Target: a mean nearest-neighbour distance of 2.1169 Å for Sr3ZrTi2O9 (P-3m1), within 0.0009 Å. Calculations with PET-OMAD-S in UPET 0.3.1 search over biaxial strain in the (11-20) plane. Runs can be made at -1.5, -0.75, 0, +0.75 and +1.5 % and at no other settings.

At +1.5 %, the result is 2.1187 Å. So far the result is too high, and stretching a crystal usually moves its atoms apart. The search therefore moves to 0 %: 2.1135 Å. On a straight line through the last two points, the target lies at about +0.98 %. A run at the nearest setting, +0.75 %, gives 2.1165 Å. The result lies within tolerance, and the search is complete after three runs.